This section determines the biaxial strain in the (0001) plane for which the band gap of MgMoN2 (P6_3/mmc) is 0.462 eV within 0.030 eV. All runs use PBEsol in GPAW. Runs are available at -1.5, 0, +1.5 and +3 % and at no intermediate or further settings.

The first run, at 0 %, gives 0.721 eV.

Too high a value was obtained. With only one run the direction is unknown, so a second one is done at +1.5 %. It gives 0.449 eV. The result is within the tolerance, which ends the search. In total, two runs were needed.